**The lattice parameter a of Ge2Sn4Te3Se3 (P2/m) as a function of pressure**

The question here is which pressure gives Ge2Sn4Te3Se3 (P2/m) a lattice parameter a of 7.205 Å, within 0.009 Å, and we settled it with PBEsol calculations in CP2K 2026.2. Calculations are available only at 0, 1, 2 and 4 GPa, so the answer is limited to these settings.

The search began at 0 GPa, where the value is 7.387 Å. Given that pressure usually shortens the lattice parameters, a value that is too high points toward 2 GPa, and the run there gave 7.289 Å.

A straight line through the last two runs reaches the target at about 3.7 GPa. The nearest available setting is 4 GPa, which gives 7.206 Å. This lies within the tolerance around the target of 7.205 Å, so the search ends after three runs.